At what biaxial strain in the (001) plane does Mn3Ga4Ni9 (P4/mmm) have a volume per atom of 12.107 Å³, within 0.010 Å³? This is determined by calculation, using PBE in VASP. Runs are limited to -1.6, -0.8, 0, +0.8 and +1.6 %, and no intermediate settings are available.

At −0.8 % the result is 11.998 Å³. With the current result too low, the search moves to 0 %, because stretching a crystal usually gives it more volume. The new value is 12.054 Å³. On a linear estimate the target lies at roughly +0.76 %, so the next run was at +0.8 %. It gives 12.103 Å³. The value falls within tolerance, which concludes the search after three runs.